This section determines the biaxial strain in the (11-20) plane at which the strain normal to the plane of TiSn3S8 (R-3m) equals -1.12 % to within 0.10 %, using PBEsol calculations in GPAW 26.7.0. Only the settings -2, -1, +1 and +2 % are accessible to the calculations.

The initial run is made at +1 % and yields -0.57 %. The current value is too high. It is known that a crystal that is stretched in a plane usually gets thinner across it. The search therefore moves to +2 %, which yields -1.06 %. With this result inside the tolerance, the search ends.